We need the pressure that brings the density of Li2TaNbO6 (R-3) to 5.965 g/cm³, within 0.010 g/cm³. Runs are made with PBE in VASP 6.6.1. Results can be obtained only for 0, 2.5, 5 and 7.5 GPa.

The first run is at 0 GPa. It gives 5.870 g/cm³.

It is known that pressure raises the density. The value is too low, so 2.5 GPa is the next setting. It gives 5.970 g/cm³.

Result accepted: 2.5 GPa, with 5.970 g/cm³. Total: two runs.